The question is at which pressure the density of TaAlGe2O6 (Fm-3m) reaches 6.95 g/cm³, within 0.01 g/cm³. We answer it with LDA calculations in VASP 6.6.1. Only the settings 0, 2.5, 5 and 7.5 GPa can be used here, so any value in between has to be judged from these runs.

We start at 2.5 GPa. This gives 6.87 g/cm³. At this point the result is too low. It is known that pressure raises the density. Following that, the next run uses 7.5 GPa, and the value there is 7.02 g/cm³. Fitting a straight line to the last two runs gives about 5.2 GPa. The nearest available setting, 5 GPa, yields 6.95 g/cm³. That meets the target within the tolerance, which ends the search after three runs.

The following table gives each run in turn, in the same order as they were made.

\begin{tabular}{lr}
\hline
pressure (GPa) & density (g/cm³) \\
\hline
2.5 & 6.87 \\
7.5 & 7.02 \\
5 & 6.95 \\
\hline
\end{tabular}